The question here is at which biaxial strain in the (001) plane the density of ZrTi3Si8 (C222) reaches 4.22 g/cm³, within 0.01 g/cm³. I answer it with calculations using PBE in Quantum ESPRESSO. Runs are possible only at the following settings: 0, +0.5, +1 and +1.5 %.

At 0 % the result is 4.29 g/cm³.

So far the result is too high. It is known that stretching a crystal usually lowers its density. That points to +0.5 % as the next setting, and it gives 4.26 g/cm³.

A linear estimate from the last two points puts the target near +1.17 %. I run at +1 %, the closest setting, and get 4.22 g/cm³.

This meets the target of 4.22 g/cm³ within the tolerance, which ends the search.